For Si2Sn (Cm), we search for the strain along [100] under uniaxial stress that gives a volume per atom of 25.34 Å³ within 0.03 Å³. The calculations use PET-OMat-S in UPET 0.3.1. Only the settings 0, +1.2, +2.4 and +3.6 % are open to calculation.

At 0 %, the first run yields 25.08 Å³. The value so far is too low. Since stretching a crystal usually gives it more volume, the next run moves to +1.2 %, which gives 25.24 Å³.

Drawing a straight line through the last two results, we expect the target at about +2.0 %. The nearest setting, +2.4 %, yields 25.40 Å³. Since +1.2 % and +2.4 % are adjacent settings whose results lie on either side of 25.34 Å³, and neither lies within the tolerance, the search stops here. It reports +2.4 % as the closest, with 25.40 Å³, and estimates from a straight line that the target corresponds to about +2.0 %.